For Y3SiBrN4 (P-43m), I look for the shear strain between [110] and [001] at which the band gap comes to 1.851 eV, within 0.008 eV, using PBE in VASP. I can run the calculations at 0, +1.5, +3 and +4.5 % and at no other settings.

I start at 0 % and get 1.950 eV.

The first run was made at an extreme of the available settings, and the value obtained was too high. Only the settings on one side therefore remain, and +3 % is taken next. It gives 1.856 eV.

This meets the target 1.851 eV within the tolerance, so no further runs are needed.